At which strain along [001] under uniaxial stress does the transverse strain of AlAgSe2 (I-42d) reach 0.391 %, within 0.040 %? We answer this with WC calculations in GPAW 26.7.0. Runs can be performed at -1, -0.5, +0.5 and +1 %, but not at any intermediate setting.

We start at +1 %, which gives −0.396 %.

The value we have is too low, and a crystal that is stretched in one direction usually shrinks across it. This places the next run at +0.5 %, which returns −0.198 %.

Fitting a straight line to the last two runs gives about −0.99 %. Running at −1 %, the nearest setting, yields 0.402 %.

The result falls within the tolerance, and no further runs are needed.

Below is a summary of every run so far, listed in the order they were done.

```
strain (%)  transverse strain (%)
1                          −0.396
0.5                        −0.198
−1                          0.402
```